### Search among crystals of space group R3m that contain phosphorus for a chosen minimum direct gap

This entry searches 9 crystals of space group R3m that contain phosphorus for a minimum direct gap of 0.712 eV, within 0.060 eV. Each candidate is calculated in turn with HSE03 in VASP. Before these calculations, each structure had been relaxed with PBEsol.

The mean atomic mass is available for all candidates before the search. The list follows.

\begin{tabular}{lr}
\hline
candidate & mean atomic mass (u) \\
\hline
Al2AsP & 40 \\
B2PN & 17 \\
AlInP2 & 51 \\
Ga2AsP & 61 \\
Al7SbAs5P & 51 \\
Al2Ga5As6P & 63 \\
Al4GaP5 & 33 \\
Al4InP5 & 38 \\
In2AsP & 84 \\
\hline
\end{tabular}

Within crystals of space group R3m that contain phosphorus, the minimum direct gap is mostly smaller where the mean atomic mass is higher. Earlier results show this trend. It guides which candidate comes next.

First candidate: Al4GaP5, with a minimum direct gap of 2.897 eV.

This is too high. A crystal with a higher mean atomic mass is next: In2AsP, with 84 u. It gives 0.682 eV.

This crystal is the match. The search took two runs.